At what biaxial strain in the (100) plane does the density of ZrSnPb2O6 (Amm2) reach 8.57 g/cm³, within 0.02 g/cm³? Calculations with PBEsol in VASP are used to answer this. Calculations are available at the following settings only: -3, -2, -1 and 0 %.

A first run at 0 % gives 8.46 g/cm³.

The value so far is too low. Since stretching a crystal usually lowers its density, the next setting is −1 %, which gives 8.57 g/cm³. This falls within the tolerance of the target, so the search ends.